### In5CuSe8 (P-42m): density against biaxial strain in the (001) plane

We search for the biaxial strain in the (001) plane that brings the density of In5CuSe8 (P-42m) to 5.478 g/cm³. The tolerance is 0.010 g/cm³. All runs use PBEsol in GPAW 26.7.0. The runs are limited to -2, -1, 0, +1 and +2 %.

First run: at 0 %, the value is 5.574 g/cm³. So far the result is too high. Since stretching a crystal usually lowers its density, the next run uses +2 %. The result is 5.477 g/cm³. This falls within the tolerance of the target value, 5.478 g/cm³. The search ends after two runs. Exactly 5.478 g/cm³ would fall at about +1.98 %, interpolated between the runs.